### Search over strain along [0001] under uniaxial stress for a target uniaxial stress of MgSiO3 (R3c)

For MgSiO3 (R3c), the question is which strain along [0001] under uniaxial stress gives a uniaxial stress of 4.9 GPa within 1.0 GPa. Each run is a PBE calculation in ABINIT 10.8.3. Calculations are available only at -3, -1.5, +1.5 and +3 %.

The search begins at -1.5 % with a result of -5.0 GPa. The last result is too low. As more stretching needs more tensile stress, the next candidate is +3 %, whose run gives 9.6 GPa.

Drawing a straight line through the last two runs puts the target near +1.6 %. The closest available setting is +1.5 %, which gives 4.9 GPa. This is within the tolerance of the target, and the search ends after three runs.